# Identifying a crystal with a given substitution energy among gallium-doped crystals

Among 9 gallium-doped crystals, we look for a substitution energy of 2.958 eV, allowing a tolerance of 0.200 eV. The substitution energy is computed with PBE in Quantum ESPRESSO, one candidate at a time.

Values of the change in volume per atom are already available for all candidates from earlier calculations and are summarized in the following table.

```
candidate,crystal structure,defect,change in volume (%)
MgZnO2,C2/m,"Ga-doped, cell of 36 atoms",1.54
Hf2SiSnO8,I-4m2,"Ga-doped, cell of 48 atoms",1.38
NiO,R-3m,"Ga-doped, cell of 28 atoms",1.24
Al2PN,P3m1,"Ga-doped, cell of 36 atoms",0.49
ZnHgTeS,Pmm2,"Ga-doped, cell of 32 atoms",0.96
Si2N2O,Cmc2_1,"Ga-doped, cell of 30 atoms",2.50
Si5GeN8,I-4,"Ga-doped, cell of 28 atoms",2.25
SiC,P6_3mc,"Ga-doped, cell of 32 atoms",1.26
Si6GeC,R3,"Ga-doped, cell of 32 atoms",-0.24
```

In gallium-doped crystals, as earlier results show, those with a larger change in volume per atom mostly also have a higher substitution energy. The search is directed accordingly.

Starting with Ga-doped Si2N2O, we obtain a substitution energy of 4.097 eV. The value exceeds the target, so we turn to a smaller change in volume per atom and calculate Ga-doped Si5GeN8 (2.25 %), which yields 3.014 eV. With 3.014 eV, Ga-doped Si5GeN8 meets the target, so two runs were needed in total.